**Band gap across crystals that contain cadmium: search for a target value**

Which of 17 crystals that contain cadmium has a band gap of 1.22 eV, within 0.10 eV? The band gap is calculated with PBEsol in VASP 6.6.1, one candidate at a time. Each candidate's mean atomic mass is known in advance and listed below.

| candidate | mean atomic mass (u) |
|---|---|
| Mg2Zn4CdSnO8 (P1) | 41.83 |
| Na2CdPb (F-43m) | 91.40 |
| CdAl2O4 (spinel) | 32.91 |
| MgZnCd2O4 (R3m) | 47.31 |
| ZnCd2TeS2 (P3m1) | 80.32 |
| Mg3Cd3Se5S (P3m1) | 69.76 |
| Mg4CdS5 (P3m1) | 36.99 |
| ZnCd2F6 (P-3m1) | 44.91 |
| Ti2CdSnO6 (R3) | 42.28 |
| ZnCd3 (Immm) | 100.65 |
| CdZnS2 (Pm) | 60.48 |
| MgZn7Cd2Te10 (Pm) | 99.14 |
| GaInCdSiAs4 (I-4) | 78.09 |
| BeCd2SeS2 (P3m1) | 62.82 |
| Zn3CdSe4 (P-43m) | 78.05 |
| LiCdSn (P6_3/mmc) | 79.35 |
| ZnCdSi2O6 (C2/c) | 33.00 |

The choice is guided by earlier results for crystals that contain cadmium: where the mean atomic mass is higher, the band gap is mostly smaller.

1. With ZnCd3 as the starting point, the result is 0.00 eV.
2. Below target, so the search moves to a lower mean atomic mass: Mg3Cd3Se5S at 69.76 u gives 1.23 eV.

That matches the target of 1.22 eV, so this is the crystal the search was looking for. Total: two runs.